## Choosing the share of Ag replaced by Li at which AgBr (rock salt) attains a required volume per atom

At which share of Ag replaced by Li does the volume per atom of AgBr (rock salt) reach 22.73 Å³, to within 0.07 Å³? Calculations with PET-OMAD-S in UPET are used to find out. Runs are possible at 0, 25, 75 and 100 % and at no other settings.

A first calculation at 100 % yields 19.80 Å³.

With the first run already at an end of the range and its value too low, there was just one direction left to go. Moving that way to 25 % gave 22.50 Å³.

The direction was right, but the step fell short, so we continue to 0 %. The result is 22.86 Å³.

The target of 22.73 Å³ lies between the results for 0 % and 25 %, which are neighbouring settings, yet neither result falls within the tolerance. The closer of the two is 0 %, with 22.86 Å³. A straight line between the two results reaches the target at about 9 %.